# A crystal with a prescribed formation energy from among crystals of four elements

The question here is which of 15 crystals of four elements has a formation energy of −2.5801 eV/atom, to within 0.1000 eV/atom. I calculated the formation energy of the candidates one after another with WC, using SIESTA 5.4.2.

Table 1 lists the mean nearest-neighbour distance of each candidate, taken from earlier calculations.

| candidate | mean nearest-neighbour distance (Å) |
|---|---|
| RbNaBi2F8 (P2/m) | 2.360 |
| Li2Mg2CS (P4mm) | 2.216 |
| Zn3Hg2SeS4 (R3m) | 2.417 |
| MgZnSn2O4 (Cmmm) | 2.163 |
| K2TaNbO6 (P4/mmm) | 2.158 |
| BaCaZr2O6 (Amm2) | 2.155 |
| NaSc2AuO4 (C2/m) | 2.060 |
| Zr2SnPb3O9 (Pm) | 2.122 |
| Sr2ZrHfO6 (Amm2) | 2.180 |
| ZrTi2NbSi4 (Pmmm) | 2.601 |
| TiMnPb2O6 (P4/mmm) | 2.078 |
| KScRu2O6 (I-42m) | 2.035 |
| KMg2ScF8 (Cm) | 2.018 |
| Cu2HgGeTe4 (I-42m) | 2.611 |
| Cd3HgSeS3 (P3m1) | 2.549 |

Within crystals of four elements, earlier calculations show that the formation energy mostly rises together with the mean nearest-neighbour distance, such that a larger mean nearest-neighbour distance means a higher formation energy. The search followed this trend. My first calculation was for Zn3Hg2SeS4, giving −0.5020 eV/atom. The value exceeds the target. I therefore chose a candidate with a smaller mean nearest-neighbour distance, namely TiMnPb2O6 (2.078 Å), and obtained −2.0262 eV/atom. The result lies above the target, which calls for a smaller mean nearest-neighbour distance. I took KMg2ScF8, at 2.018 Å, and its calculation gave −3.5368 eV/atom. Drawing a straight line through the two most recent points, I expect the target at a mean nearest-neighbour distance of roughly 2.056 Å. I therefore calculated NaSc2AuO4, whose mean nearest-neighbour distance of 2.060 Å is the closest left, and obtained −2.6219 eV/atom. This matches the target of −2.5801 eV/atom within the tolerance, so the search ended here after four runs.